Finding the strain along [0001] under uniaxial stress that gives GeSn5 (P3m1) a chosen density

For GeSn5 (P3m1), the question is which strain along [0001] under uniaxial stress brings the density to 5.81 g/cm³ within 0.01 g/cm³. Calculations with GFN1-xTB in tblite were used to find out. Only a fixed set of settings was available for the calculations, namely -4.5, -3, -1.5 and 0 %, so the answer has to be one of these.

The first run, at 0 %, gives 5.72 g/cm³. It is known that stretching a crystal usually lowers its density. As the result up to this point was too low, this pointed towards -3 %, which gave 5.77 g/cm³. The last two runs, joined by a straight line, point to about -5.4 %. At -4.5 %, the closest setting to that, the value is 5.81 g/cm³. This lies close enough to the target of 5.81 g/cm³, and the search was therefore stopped after three runs.